**Finding the strain along [010] under uniaxial stress that gives Ga3In5Te3Se5 (Cm) the wanted density**

At which strain along [010] under uniaxial stress does the density of Ga3In5Te3Se5 (Cm) reach 5.71 g/cm³, within 0.01 g/cm³? I answer this question with LDA calculations in CP2K. For this question, I am limited to -3, -2, -1 and 0 %.

At 0 % the calculation gives 5.64 g/cm³. My result is too low at this point. Since stretching a crystal usually lowers its density, the next setting should be -1 %. It gives 5.66 g/cm³.

A linear estimate based on the last two runs gives about -3.5 %. Since -3 % is the nearest setting available, I run it and find 5.72 g/cm³. That is close enough to the target of 5.71 g/cm³, and I stop after three runs.